## Screening crystals of space group Cmc2_1 for a target transverse speed of sound

To find which of 9 crystals of space group Cmc2_1 has a transverse speed of sound of 3.4 km/s within 0.1 km/s, I calculated the transverse speed of sound for one candidate at a time with MACE-MPA-0 in MACE.

The table below gives the known mean atomic mass of each candidate.

```
candidate,mean atomic mass (u)
Sc2ZrO5,32.6
Ga3P2N,47.5
Al3PN2,23.3
Ta2NbN5,65.6
Mg2CdSe2S,58.5
Zn2CdTe3,104.3
Si3SnC2,37.8
ZrHf3Si4,92.4
RuMo2N3,55.8
```

For crystals of space group Cmc2_1, previous results suggest that the mean atomic mass and the transverse speed of sound tend to move in opposite directions. So a candidate with a higher mean atomic mass is likely to have a lower transverse speed of sound.

First up is Al3PN2, with a transverse speed of sound of 4.7 km/s.

We are above the target, so I chose Mg2CdSe2S, which has a higher mean atomic mass (58.5 u). The calculation gives 2.1 km/s.

A straight line through the last two results puts the target at a mean atomic mass of about 40.9 u. Of the remaining candidates, Si3SnC2 comes nearest (37.8 u), and it gives 3.4 km/s.

So this crystal is the one, found after three runs.